Calculations with PET-OMat-S, performed in UPET 0.3.1, are used to locate the strain along [11-20] under uniaxial stress at which Ta5P6 (P6_3/mcm) has a volume per atom of 16.861 Å³, within 0.010 Å³. Calculations are available only at the following settings: 0, +1, +2 and +3 %.

Starting at 0 % gives a value of 16.764 Å³. It is well established that stretching a crystal usually gives it more volume. As the current result was too low, the setting +2 % was the sensible next choice, and it returned 16.890 Å³. The results at 0 % and +2 % bracket the target. A run at +1 %, which lies between them, yields 16.823 Å³. This search finds no suitable setting. The results for the neighbouring settings +1 % and +2 % enclose 16.861 Å³, though neither comes within the tolerance. The nearer result belongs to +2 %, at 16.890 Å³, and a linear interpolation between the pair meets the target at about +1.6 %.